Which of 11 crystals that contain carbon has a shear modulus of 132 GPa, give or take 6 GPa? To answer this, we calculate the shear modulus of one candidate after another, using PBEsol in the unnamed plane-wave code. Earlier calculations already give the volume per atom for each candidate, as listed in the following table.

| candidate | structure | volume per atom (Å³) |
|---|---|---|
| Ta2MoCN2 | Amm2 | 11.174 |
| ZnCdC2N4 | R-3m | 11.723 |
| TiTaNb2C4 | I-4m2 | 10.739 |
| SrScC4 | C2/m | 13.931 |
| Zr3C2 | R-3c | 15.062 |
| Si4SnC5 | I-4m2 | 11.320 |
| Ti3AlC2 | P6_3/mmc | 12.426 |
| SiC3O8 | C2 | 8.634 |
| Hf5NbC3 | P31m | 15.578 |
| TaWSiC | P3m1 | 12.960 |
| Hf2CO | P-3m1 | 11.946 |

The choice of candidates is guided by earlier results for crystals that contain carbon, in which a larger volume per atom mostly comes with a lower shear modulus. We start with TaWSiC, whose shear modulus comes out as 120 GPa. Too low. A crystal with a smaller volume per atom should bring us closer, so we try Ti3AlC2 with 12.426 Å³, which gives 135 GPa. This is the crystal we wanted, found after two runs.